At which biaxial strain in the (0001) plane does the volume per atom of Zr3CN (R3c) come to 15.64 Å³, within 0.03 Å³? We run PET-OMat-S calculations in UPET to find out. At present the workflow accepts just the settings 0, +1, +2 and +3 %.

The first result is 14.98 Å³, at 0 %. The current value is too low, and stretching a crystal usually gives it more volume. The next run therefore uses +2 % and returns 15.40 Å³.

A straight line through the last two runs reaches the target at about +3.1 %. The nearest available setting is +3 %, and it gives 15.62 Å³. The search ends here: +3 % gives 15.62 Å³, which meets the target.